Calculations with PBE+D3(BJ) in CP2K were used to find the pressure at which the density of MgZn2Ag (Heusler) is 7.08 g/cm³, within 0.04 g/cm³. Only 0, 4, 8 and 12 GPa can be run, and nothing in between.

I began at 12 GPa and got 7.62 g/cm³. Current result: too high. Pressure raises the density, so the correction points one way, and 8 GPa is the next run. It gives 7.38 g/cm³. From a linear estimate the target lies at about 3.0 GPa, so next is 4 GPa, the closest available. It gives 7.10 g/cm³. That is within the tolerance of the target, so the search stops here after three runs.